### Searching among crystals that contain tin for a given mean nearest-neighbour distance

The search looks among 11 crystals that contain tin for one with a mean nearest-neighbour distance of 2.35 Å, to within 0.03 Å. Candidates are calculated one after the other with PBEsol in the unnamed code.

Below, each candidate is listed with its mean atomic mass, which is known beforehand.

```
candidate             mean atomic mass (u)
Hf3Ge5Sn2 (R3m)                      113.6
ZrSiGeSnO8 (P-1)                      36.6
Cu3Ag3Sn2 (Pmm2)                      94.0
Au3SnSb2 (Cmmm)                      158.9
SnSeO (P2_13)                         71.2
Ag5PdSn2 (Pm)                        110.4
CsTl3Sn2Cl12 (P-4m2)                  78.3
Ge2SnC3 (Cc)                          50.0
SnC (zinc blende)                     65.4
VMoSn2S8 (C2/m)                       53.4
ZnCuAgSnSe4 (I-4)                     83.9
```

Earlier results for crystals that contain tin show that those with a higher mean atomic mass mostly have a larger mean nearest-neighbour distance. This guides the choice of the next candidate. First, Hf3Ge5Sn2 is calculated. Its mean nearest-neighbour distance is 2.62 Å. Too high, so ZnCuAgSnSe4 is tried next, with a lower mean atomic mass of 83.9 u. Its result is 2.44 Å. A linear estimate places the target at a mean atomic mass of about 69.1 u. The nearest candidate still available is SnSeO, with 71.2 u, and its result is 2.33 Å. This is the crystal the search was looking for, found after three runs.